Among 12 sheets that contain vanadium, we looked for one with a work function of 4.991 eV, within 0.050 eV. The work function was calculated with PBE+D3(BJ) in GPAW, candidate by candidate.

The table shows the mean nearest-neighbour distance of the candidates, as found in earlier calculations.

```json
[
  {"candidate": "VSe2", "form": "2 layers", "mean nearest-neighbour distance (Å)": 2.47},
  {"candidate": "Hf2VSe6", "form": "single layer", "mean nearest-neighbour distance (Å)": 2.59},
  {"candidate": "VOF", "form": "2 layers", "mean nearest-neighbour distance (Å)": 1.97},
  {"candidate": "VSn2Se3S3", "form": "2 layers", "mean nearest-neighbour distance (Å)": 2.51},
  {"candidate": "VAlSe4", "form": "single layer", "mean nearest-neighbour distance (Å)": 2.49},
  {"candidate": "Hf2VS6", "form": "2 layers", "mean nearest-neighbour distance (Å)": 2.45},
  {"candidate": "VPtTe2Se2", "form": "2 layers", "mean nearest-neighbour distance (Å)": 2.52},
  {"candidate": "VTe2", "form": "turned 180°, Te over Te", "mean nearest-neighbour distance (Å)": 2.68},
  {"candidate": "VTeSe", "form": "2 layers", "mean nearest-neighbour distance (Å)": 2.55},
  {"candidate": "Zr2HfVSe8", "form": "single layer", "mean nearest-neighbour distance (Å)": 2.60},
  {"candidate": "VSnS4", "form": "single layer", "mean nearest-neighbour distance (Å)": 2.42},
  {"candidate": "VSn2Se4S2", "form": "single layer", "mean nearest-neighbour distance (Å)": 2.54}
]
```

The choice followed earlier results for sheets that contain vanadium. In these, the work function was mostly smaller where the mean nearest-neighbour distance was larger.

First came VTeSe. Its work function was 4.779 eV. Below the target. A crystal with a smaller mean nearest-neighbour distance was needed. We took VSe2 (2.47 Å), which gave 4.997 eV. VSe2 gave 4.997 eV. That met the target of 4.991 eV, after two runs.